The task was to find the biaxial strain in the (100) plane that brought the band gap of BaSn2PbO6 (Pmm2) to 0.49 eV, within 0.02 eV. Calculations were done with PBE in VASP. Runs were possible only at -1, 0, +1 and +2 %.

We started at 0 %, which gave 0.61 eV. The result exceeded the target. To find the direction, a second run followed at +1 %, which gave 0.48 eV.

That result lay close enough to the target of 0.49 eV, so no further runs were made. By interpolation, the setting for exactly 0.49 eV was about +0.92 %.